At which strain along [0001] under uniaxial stress does the density of Mg2ZnO3 (P-3m1) come to 4.782 g/cm³, to within 0.005 g/cm³? We answer this question with r2SCAN calculations in the unnamed code. The admissible settings for a run are -3.6, -2.4, -1.2 and 0 %. No other values can be treated.

We begin at -2.4 %, which yields 4.818 g/cm³. As the value found so far is too high and stretching a crystal usually lowers its density, the search continues with 0 %. The result at this setting is 4.751 g/cm³. A straight line through the last two runs reaches the target at about -1.1 %. The nearest available setting is -1.2 %, which gives 4.785 g/cm³. The result is within the tolerance, so the target of 4.782 g/cm³ is met and no further runs are needed.